### Determination of the biaxial strain in the (001) plane that sets the band gap of Cs2AgSbBr6 (Fm-3m)

Calculations with GLLB-SC in GPAW 26.7.0 determine which biaxial strain in the (001) plane brings the band gap of Cs2AgSbBr6 (Fm-3m) to 1.53 eV, within 0.02 eV. The geometries had been relaxed with r2SCAN before the present calculations. Only the settings -3, -2, -1 and 0 % are accessible to the calculations.

The first run, at -3 %, gives 1.32 eV. Because the starting setting lies at the edge of the range and its result is too low, the remaining settings all lie on one side. Of these, -1 % is run next and yields 1.54 eV. With this result inside the tolerance of the target, the search is complete.